The question is this. At which pressure does the density of BaSrZr2O6 (P4/mmm) reach 5.87 g/cm³, within 0.01 g/cm³? We answer it with calculations using rigid-ion Morse in LAMMPS. Not every setting can be computed. The runs are limited to 0, 1.5, 3, 4.5 and 6 GPa.

We start at 3 GPa. The result is 5.83 g/cm³. Here the result is too low. Since pressure raises the density, we can tell where to look rather than guess. The next run uses 4.5 GPa, and it yields 5.87 g/cm³. This meets the target of 5.87 g/cm³ within the tolerance. The search took two runs.